This search looks among 13 lanthanum-doped crystals that contain oxygen for one whose change in volume per atom is 5.3 % within 0.3 %, calculating candidates one by one with MACE-MPA-0 in MACE. The candidates and their distances to the site's neighbours, known from earlier calculations, are listed below.

```
candidate,crystal structure,defect,mean distance to neighbours (Å)
MgZnO2,P3m1,"La-doped, cell of 32 atoms",2.26
Sr2HfRuO6,C2/m,"La-doped, cell of 40 atoms",2.82
Sr2TiNbO6,I4/m,"La-doped, cell of 30 atoms",2.81
BiFeO3,R3c,"La-doped, cell of 30 atoms",2.38
SrTaNO2,C2/m,"La-doped, cell of 40 atoms",2.84
Ba2TaGaO6,Fm-3m,"La-doped, cell of 40 atoms",2.79
Ba2AlOsO6,Fm-3m,"La-doped, cell of 30 atoms",2.74
Sr2ZrSnO6,I4/m,"La-doped, cell of 30 atoms",2.69
BaTiO3,Amm2,"La-doped, cell of 30 atoms",2.80
Ba2SrTi3O9,Amm2,"La-doped, cell of 30 atoms",2.78
ZrO2,I4_1/amd,"La-doped, cell of 54 atoms",2.35
MgCd3O4,Amm2,"La-doped, cell of 32 atoms",2.30
CaIn2O4,spinel,"La-doped, cell of 28 atoms",2.30
```

The choice of candidates was guided by earlier results for lanthanum-doped crystals that contain oxygen, in which a larger distance to the site's neighbours mostly came with a smaller change in volume per atom. The first candidate is La-doped SrTaNO2, whose change in volume per atom comes out as -0.3 %. To raise the result, we choose a crystal with a smaller distance to the site's neighbours, La-doped BiFeO3 at 2.38 Å, which gives 6.3 %. With the result too high, the search moves to La-doped Sr2ZrSnO6, whose distance to the site's neighbours of 2.69 Å is larger, and obtains 0.2 %. Taken together, the results so far and the rule that guided the search place the wanted crystal at a distance to the site's neighbours between 2.38 Å and 2.69 Å, yet none of the candidates still untried falls in that interval. The closest result came from La-doped BiFeO3, at 6.3 %, and the search ends here after three runs.